**Mean nearest-neighbour distance of Rh (fcc) as a function of pressure**

We seek the pressure that brings the mean nearest-neighbour distance of Rh (fcc) to 2.670 Å, within 0.002 Å, using PBEsol calculations in CP2K. Given: calculations can be carried out at 0, 4, 8 and 12 GPa and at no intermediate or further setting.

Starting at 0 GPa: 2.681 Å. Result so far: too high. Known relation: pressure usually brings the atoms closer together. Next setting accordingly: 8 GPa. Value: 2.659 Å. The last two runs, joined by a straight line, put the target near 4.0 GPa. Run at 4 GPa, the closest available: 2.669 Å. The result lies within the tolerance around the target 2.670 Å. The search stops after three runs.

Table of runs, in the order performed:

\begin{tabular}{lr}
\hline
pressure (GPa) & mean nearest-neighbour distance (Å) \\
\hline
0 & 2.681 \\
8 & 2.659 \\
4 & 2.669 \\
\hline
\end{tabular}